Crystals of space group Cm screened for a given volume per atom

We searched 12 crystals of space group Cm for one with a volume per atom of 14.4 Å³, within 0.6 Å³, calculating the volume per atom of each candidate in turn with PET-MAD-S 1.6+D3(BJ) in UPET 0.3.1.

For all candidates, the mean atomic mass was available in advance, as listed in the following table.

| candidate | mean atomic mass (u) |
|---|---|
| Ga2InAs3 | 79.8 |
| Ga2InP3 | 57.9 |
| GaInAs2 | 83.6 |
| Ga2InSb3 | 103.3 |
| CdHg2S3 | 101.6 |
| Sb2Te2Se | 115.5 |
| WMoTe2S2 | 99.9 |
| Bi4Te3S3 | 131.5 |
| Ga3In3Sb2N4 | 71.1 |
| W3MoS6O2 | 72.7 |
| Al2GaBN4 | 23.8 |
| MoSeS | 69.0 |

Earlier results for crystals of space group Cm showed that those with a higher mean atomic mass mostly had a larger volume per atom, and this guided the choice of candidates.

The first candidate was CdHg2S3, whose volume per atom came out at 25.5 Å³.

With the result too high, we chose Ga2InP3, whose mean atomic mass of 57.9 u was lower. Its calculation gave 21.7 Å³.

Because the last result was too high, Al2GaBN4, with a lower mean atomic mass of 23.8 u, was calculated next and gave 9.3 Å³.

At this point the search was ended. The results gathered over three runs and the rule behind the search indicated a mean atomic mass between 23.8 u and 57.9 u for the wanted crystal, but no candidate that had not yet been tried lay there. The closest value recorded was 9.3 Å³, found for Al2GaBN4.